Runs with PBE in VASP 6.6.1 determine at which share of P replaced by Sb the maximum zone-centre vibration frequency of BP (zinc blende) comes to 775 cm⁻¹, within 8 cm⁻¹. The settings open to calculation are 0, 25, 50, 75 and 100 %, and no others.

The search starts at 100 %, with a result of 613 cm⁻¹. Because the first run, at the end of the range, already came out too low, the search moves to the remaining side and continues with 75 %: 653 cm⁻¹. The change was in the right direction but insufficient, so 25 % is next: 780 cm⁻¹. This is within the tolerance. The search is complete after three runs.